A surface energy of 2.376 J/m², to within 0.090 J/m², is the aim of a search among 14 films with (10-10) faces. Candidates are calculated one at a time with PBEsol in VASP. Earlier calculations give the following values of the mean nearest-neighbour distance for the candidates.

| candidate | crystal structure | film | mean nearest-neighbour distance (Å) |
|---|---|---|---|
| VP(10-10) | NiAs type | 5.4 Å | 2.3325 |
| CsCdBr3(10-10) | P6_3/mmc | 6.6 Å | 2.9240 |
| BP(10-10) | wurtzite | 13.8 Å | 1.9197 |
| Sn3Te2Se(10-10) | P-3m1 | 11.4 Å | 2.9317 |
| Re2N(10-10) | P6_3/mmc | 4.9 Å | 2.0819 |
| NiBi(10-10) | NiAs type | 14.2 Å | 2.6100 |
| NiSe(10-10) | NiAs type | 6.3 Å | 2.4034 |
| Ni(10-10) | hcp | 4.2 Å | 2.3843 |
| Mg(10-10) | hcp | 16.5 Å | 3.1234 |
| CrSb(10-10) | NiAs type | 10.3 Å | 2.6822 |
| FeNi(10-10) | R-3m | 4.3 Å | 2.3741 |
| MgZnO2(10-10) | R-3m | 3.5 Å | 1.9818 |
| ZrOs2(10-10) | P6_3/mmc | 4.5 Å | 2.6238 |
| Hf3Sb2S3(10-10) | P-62m | 18.7 Å | 2.5457 |

Among films with (10-10) faces, a lower surface energy is mostly seen where the mean nearest-neighbour distance is larger, according to earlier results. This guides the selection.

FeNi(10-10) is calculated first and yields 2.605 J/m². As the value is too high, NiSe(10-10) is calculated next, its mean nearest-neighbour distance being larger at 2.4034 Å. The result is 0.585 J/m². As the value is too low, Ni(10-10) is calculated next, its mean nearest-neighbour distance being smaller at 2.3843 Å. The result is 2.339 J/m². The crystal sought is thus found after three runs.